The question here is at which pressure the mean nearest-neighbour distance of TiTaRu2 (Heusler) reaches 2.679 Å, within 0.004 Å. It is answered with SevenNet-0 calculations in SevenNet 0.13.0. Calculations for this entry are available only at 0, 3, 6 and 12 GPa.

The opening run is made at 0 GPa and comes out at 2.713 Å. The value so far is too high, and since pressure usually brings the atoms closer together, the next setting to try is 3 GPa, which gives 2.702 Å.

A straight line through the last two runs reaches the target at about 9.3 GPa. The nearest available setting is 12 GPa, which gives 2.672 Å. Since the target falls between the values found at 3 GPa and at 12 GPa, 6 GPa is tried next. It gives 2.691 Å. Between the neighbouring settings 6 GPa and 12 GPa the result passes the target of 2.679 Å, but neither of them lands within the tolerance. The best available is 12 GPa, which gives 2.672 Å, and a straight line drawn between the two results meets the target at about 9.8 GPa.